The aim is to find which of 11 crystals that contain magnesium has a Grüneisen parameter of 0.7, to within 0.1. The Grüneisen parameter is calculated with PBEsol in VASP 6.6.1, one candidate at a time. The table below gives the shear modulus of each candidate, taken from earlier calculations.

| candidate | structure | shear modulus (GPa) |
|---|---|---|
| K4Mg4SbP3 | I4mm | 18.70 |
| Li4MgZn3As4 | P-43m | 41.55 |
| MgPt | WC type | 42.76 |
| MgAgSn | half-Heusler | 24.53 |
| MgTe | rock salt | 33.17 |
| MgPtSb | half-Heusler | 37.99 |
| MgZnSe2 | Cm | 19.26 |
| Mg3Sb2 | C2/m | 19.13 |
| MgZn2Se2S | I-4m2 | 23.10 |
| MgCd | Pmma | 22.15 |
| MgSe | R3m | 14.78 |

The choice is guided by earlier results for crystals that contain magnesium: within that group, those with a higher shear modulus mostly show a larger Grüneisen parameter.

The first calculation, for MgZnSe2, yields 0.5.

Since the result falls short of the target, MgZn2Se2S is chosen next for its higher shear modulus of 23.10 GPa. Its value is 0.7.

With 0.7, MgZn2Se2S meets the target of 0.7, after two runs.